The task is to find the pressure at which TiWO5 (I4mm) has a minimum direct gap of 1.17 eV. A deviation of 0.02 eV is allowed. Each run uses r2SCAN+rVV10 in VASP 6.6.1. The crystal structures were relaxed beforehand with PBE. The calculations can be done only at 0, 5, 10 and 20 GPa.

We begin with 0 GPa. This gives 0.98 eV. The first run used the setting at one end of the range, and its result was too low. Only settings on one side of it are left. The next run uses 10 GPa. It gives 1.18 eV. The result agrees with 1.17 eV within the tolerance. The search ends after two runs.